### Search among crystals of space group I4/mmm for a chosen density

The aim is to find, among 9 crystals of space group I4/mmm, a crystal whose density is 3.82 g/cm³ to within 0.20 g/cm³. The density was computed with RPBE in GPAW 26.7.0, one candidate at a time. The table below lists the mean atomic mass of each candidate, which is already known.

```
candidate  mean atomic mass (u)
BaCr2As2                     78
SrPd2As2                     90
BaPd2As2                    100
CaC2                         21
LiAl3                        22
CaPd2As2                     81
ZrTa2C3                      82
LaAl4                        49
BaCu2As2                     83
```

The choice is guided by earlier results for crystals of space group I4/mmm: those with a higher mean atomic mass mostly also have a higher density.

For the first candidate, CaPd2As2, the calculation yields a density of 6.65 g/cm³.

Since the result is too high, we moved to a lower mean atomic mass and calculated LaAl4 (49 u), obtaining 3.75 g/cm³.

This crystal satisfies the target of 3.82 g/cm³, which ends the search.